## Finding a match for a specified shear modulus among crystals that contain cadmium

To find a crystal among 16 crystals that contain cadmium whose shear modulus equals 30.79 GPa within 0.60 GPa, we calculated the shear modulus candidate by candidate using PBEsol in GPAW.

Earlier calculations provide the volume per atom for each candidate, and these values are collected in the following table.

| candidate | volume per atom (Å³) |
|---|---|
| MgCd2SeS2 (P3m1) | 24.983 |
| Ga2CdSnAs4 (I-42m) | 25.364 |
| AlCd2AuTe4 (I-42m) | 31.584 |
| CdPbSe2 (Pmn2_1) | 26.181 |
| CdSe (zinc blende) | 28.001 |
| MgZnCd2Se4 (Pm) | 26.027 |
| Cd4Se3S (P-43m) | 27.114 |
| InCd3 (Cu3Au type) | 21.716 |
| Mg2CdCu (Heusler) | 17.580 |
| Cd6TeSe3S2 (P3m1) | 27.747 |
| Zn3CdO4 (P-43m) | 12.746 |
| CdSiP2 (I-42d) | 20.925 |
| Li2TlCd (F-43m) | 19.016 |
| SrCdSbF (P4/nmm) | 22.886 |
| GaInCdTe4 (I-4) | 32.445 |
| ZnCdSe2 (P-4m2) | 25.044 |

Earlier results for crystals that contain cadmium show that those with a larger volume per atom mostly have a lower shear modulus, and this trend guided the choice among the candidates.

The first candidate, ZnCdSe2, gives a shear modulus of 20.93 GPa. As the value lies below the target, the search continued with Mg2CdCu, which has a smaller volume per atom of 17.580 Å³ and gives 23.95 GPa. The value falls short of the target, and we therefore selected Zn3CdO4, whose volume per atom of 12.746 Å³ is smaller. Its calculation gives 30.90 GPa. This candidate is accordingly the crystal in question, which brought the search to an end.